**The pressure at which Nb5CN4 (R-3m) attains a prescribed lattice parameter c**

We search for the pressure that gives Nb5CN4 (R-3m) a lattice parameter c of 37.785 Å within 0.020 Å. The lattice parameter c is calculated with PBEsol in Quantum ESPRESSO. Only the settings 0, 3, 6 and 9 GPa are available for calculation.

A first calculation at 3 GPa gives 37.890 Å. The search has so far given a value that is too high. We used the fact that pressure usually shortens the lattice parameters to choose the next setting. That setting is 9 GPa. The result is 37.683 Å. A linear estimate from the last two runs places the target near 6.0 GPa. The run at 6 GPa, the nearest available setting, gives 37.784 Å. The target is met at 6 GPa, with 37.784 Å. In total, three runs were made.

The table below summarizes the runs described above in their original sequence.

```
pressure (GPa),c (Å)
3,37.890
9,37.683
6,37.784
```